The search here runs through 12 crystals that contain sulfur, looking for a Debye temperature of 433 K within 10 K. Each candidate is calculated in turn with PET-OMAD-S, using UPET. The table below lists the mean atomic mass of each candidate, known beforehand.

```json
[
  {"candidate": "Mg2Zn2CdS5", "structure": "I-4m2", "mean atomic mass (u)": 45.21},
  {"candidate": "ZnCd4SeS4", "structure": "Cm", "mean atomic mass (u)": 72.22},
  {"candidate": "Cd2HgSe2S", "structure": "Imm2", "mean atomic mass (u)": 102.57},
  {"candidate": "Hg4TeSe2S", "structure": "P3m1", "mean atomic mass (u)": 140.00},
  {"candidate": "ZnS", "structure": "P6_3mc", "mean atomic mass (u)": 48.72},
  {"candidate": "Zn5TeSe3S", "structure": "Imm2", "mean atomic mass (u)": 72.35},
  {"candidate": "Li3NbTeS3", "structure": "R3m", "mean atomic mass (u)": 42.19},
  {"candidate": "W2MoS6O3", "structure": "Cmmm", "mean atomic mass (u)": 58.67},
  {"candidate": "YTaS4", "structure": "P2/c", "mean atomic mass (u)": 66.35},
  {"candidate": "Cd5Te2Se2S", "structure": "R3m", "mean atomic mass (u)": 100.73},
  {"candidate": "Li2AlBS4", "structure": "I-4", "mean atomic mass (u)": 22.49},
  {"candidate": "Ge4TeSe2S", "structure": "C2/m", "mean atomic mass (u)": 76.02}
]
```

Guided by earlier results for crystals that contain sulfur, the search relies on the finding that those with a higher mean atomic mass mostly show a lower Debye temperature.

Starting with Zn5TeSe3S, the calculation gives 270 K.

Below the target, then. Next in line is Li2AlBS4, chosen for its lower mean atomic mass of 22.49 u, and it gives 432 K.

That matches the target of 433 K, so this crystal is the one sought.